Screening crystals that contain gallium by formation energy

Which of 11 crystals that contain gallium has a formation energy of -2.2038 eV/atom, within 0.0700 eV/atom? Formation energy is calculated one candidate at a time with SevenNet-l3i5 in SevenNet.

Each candidate already has a calculated volume per atom, listed below.

```
candidate     structure  volume per atom (Å³)
Ga2Cu            P4/mmm                 16.83
Sc2GaAs2P         P-6m2                 24.78
LiGa2Ni         Heusler                 12.96
Ga8As3P5             Pm                 21.83
GaInCd3O6           R3m                 14.94
AlGaB2P4           Pmm2                 16.49
AlGaI6O18            P3                 15.13
BaZn2Ga2         P4/nmm                 22.67
LuGa3O6              R3                 10.91
YGaCu2O4           Imm2                 13.46
Ga4In2SbAs4P         Pm                 26.06
```

Earlier results for crystals that contain gallium show that those with a larger volume per atom mostly have a higher formation energy. This guides the choice.

The first candidate, AlGaI6O18, gives -0.7448 eV/atom. The result is too high, so LuGa3O6 follows, its volume per atom smaller at 10.91 Å³. Result -2.2505 eV/atom. This crystal meets the target of -2.2038 eV/atom within tolerance. Search ends.